Which of 13 crystals of space group R-3m that contain sulfur has a refractive index of 2.039, within 0.030? To answer this, the candidates are calculated one at a time with PBEsol in VASP 6.6.1.

The following table collects known values. It lists the band gap of each candidate, as found in earlier calculations.

| candidate | band gap (eV) |
|---|---|
| GaAuS2 | 0.5 |
| NaYS2 | 2.1 |
| LuAgS2 | 1.8 |
| RbYS2 | 2.2 |
| LiYS2 | 1.7 |
| CsBiS2 | 1.2 |
| Sn2SO3 | 1.8 |
| Ba2SO | 1.9 |
| MgCdS2 | 1.3 |
| AlAuS2 | 1.4 |
| Li4SeS | 2.8 |
| NaLuS2 | 2.1 |
| KYS2 | 2.2 |

For crystals of space group R-3m that contain sulfur, a larger band gap mostly goes with a lower refractive index. The search uses this as a guide.

The search begins with GaAuS2, which gives 3.081.

The result is too high. The next candidate is RbYS2, with a larger band gap of 2.2 eV. It gives 2.240.

By a linear estimate, the target needs a band gap of about 2.6 eV. Among the remaining crystals, Li4SeS is closest (2.8 eV). It gives 2.052.

The value is close enough to 2.039. This crystal is therefore the answer.